### Looking for a target volume per atom among crystals of three elements

The question here is which of 11 crystals of three elements has a volume per atom of 21.70 Å³, within 0.40 Å³. We calculate the volume per atom for one candidate at a time with MS0 in VASP.

Known mean atomic mass of the candidates:

| candidate | structure | mean atomic mass (u) |
|---|---|---|
| TiInAu | half-Heusler | 119.89 |
| Ga2BP3 | Cmc2_1 | 40.53 |
| InAu2Sn | P-6m2 | 156.87 |
| TaNbN2 | P-6 | 75.47 |
| LaPt2Si2 | I4/mmm | 117.05 |
| Ti4CN3 | Cmmm | 30.69 |
| V6CoRh | Pm-3 | 58.44 |
| TiVO4 | I-4m2 | 27.13 |
| AlAgSe2 | I-42d | 73.20 |
| Mo6As5P | P-62m | 81.77 |
| Hf2GaC | P6_3/mmc | 109.68 |

In earlier results for crystals of three elements, the crystals with a larger volume per atom were mostly the ones with a higher mean atomic mass, so we use the mean atomic mass to guide the search.

The first candidate is Mo6As5P, and its volume per atom comes out as 15.58 Å³.

Since that falls short, we go for a higher mean atomic mass. TiInAu, with a mean atomic mass of 119.89 u, gives 20.42 Å³.

That is too low. The next candidate, InAu2Sn, has a higher mean atomic mass (156.87 u) and gives 21.73 Å³.

This is close enough to the target of 21.70 Å³, so the search ends with this crystal after three runs.